Target: an electron affinity of 4.16 eV, within 0.04 eV, among 8 films that contain tin. Each candidate is calculated in turn with PBE in VASP 6.6.1.

Earlier calculations give the band gap for every candidate, as listed below.

| candidate | crystal structure | film | band gap (eV) |
|---|---|---|---|
| CdSn2Te3(10-10) | P-3m1 | 3.9 Å | 0.4 |
| Sn2SeS(11-20) | R-3m | 4.2 Å | 1.3 |
| GeSn2Te2Se(010) | P2_1/m | 8.7 Å | 0.6 |
| GeSn4C3(11-20) | R3m | 3.8 Å | 0.6 |
| SiGe3Sn2(010) | Cm | 4.3 Å, H-capped | 1.7 |
| SnPb4Te2Se3(11-20) | R3m | 4.5 Å | 1.3 |
| Ba2SnO4(001) | I4/mmm | 6.7 Å | 2.1 |
| SnSe2(110) | I-42d | 13.4 Å | 1.2 |

For films that contain tin, earlier results link a larger band gap to a smaller electron affinity in most cases. The choice of candidates follows that trend.

First up is Ba2SnO4(001), at 1.42 eV. Since the result falls short, GeSn2Te2Se(010) is chosen for its smaller band gap of 0.6 eV. Result: 3.98 eV. With the result too low, the search moves to CdSn2Te3(10-10), whose band gap is 0.4 eV, a smaller value. It yields 4.19 eV. Target of 4.16 eV met. This crystal is the one the search was after.